The question is which strain along [001] under uniaxial stress gives HgPdPb4 (I422) a volume per atom of 26.36 Å³, within 0.01 Å³. Runs at several settings with r2SCAN in VASP answer it. For reference, the available settings are -2, -1, 0 and +1 %, and no others.

Starting at 0 %, the calculation gives 26.40 Å³.

The value so far is too high. Since stretching a crystal usually gives it more volume, the next run moves to -1 %, which gives 26.36 Å³.

The result meets the target within the tolerance, which ends the search after two runs.